This memo sets out a search among 10 crystals of space group Cmm2 that contain tin for a transverse speed of sound of 2.826 km/s within 0.060 km/s, calculating one candidate at a time with MACE-MPA-0 in MACE 0.3.16.

Previous calculations provide the volume per atom for each candidate, as follows.

```
candidate	volume per atom (Å³)
ZrSiSn2O8	11.498
Ti2GeSnO8	10.890
Hf2GeSnO8	11.889
Si5Sn2Pb	26.060
Si5GeSn2	24.185
Li4Mg2SiSn	17.635
Hf2SiSnO8	11.372
Zr2GeSnO8	12.222
HfSiGeSnO8	10.628
SiGeSn2O8	10.620
```

Past results for crystals of space group Cmm2 that contain tin suggest that a larger volume per atom mostly means a lower transverse speed of sound, and this is used to guide the search.

We began with Ti2GeSnO8, which gives 4.353 km/s. Since the value is too high, the search moves to a larger volume per atom and takes Si5GeSn2 (24.185 Å³), which yields 2.797 km/s. That identifies the crystal sought. The search is complete after two runs.